Selecting from crystals of four elements by maximum zone-centre phonon frequency without LO shift

Which of 10 crystals of four elements has a maximum zone-centre phonon frequency without LO shift of 705 cm⁻¹, within 20 cm⁻¹? The maximum zone-centre phonon frequency without LO shift is calculated for one candidate at a time with PBEsol in the unnamed code. From earlier calculations, the mean nearest-neighbour distance of every candidate is already known, as listed below.

```
candidate	structure	mean nearest-neighbour distance (Å)
HfTi2NbN4	P-6m2	2.1503
Mg3Zn2CdSe6	P31m	2.4972
TaAlAgRu	I-4m2	2.6873
Zn2Cd2SeS3	R3m	2.4171
AlIn2BiAs2	Cm	2.5758
SrZr2PbO6	I-42m	2.1912
Sr2HfGeO6	Fm-3m	2.0887
Ba3ZrNb2O9	P-3m1	2.2079
BaAl2AuGe	I4mm	2.7334
ThRbCuS3	Cmcm	2.5636
```

For crystals of four elements, earlier results point to a trend: a larger mean nearest-neighbour distance mostly comes with a lower maximum zone-centre phonon frequency without LO shift. The choice of candidates follows it.

First comes Sr2HfGeO6, whose maximum zone-centre phonon frequency without LO shift comes out as 836 cm⁻¹. For Ba3ZrNb2O9, chosen for its larger mean nearest-neighbour distance of 2.2079 Å after a result that was too high, the calculation gives 713 cm⁻¹. This is the crystal that was looked for, and the search ends here.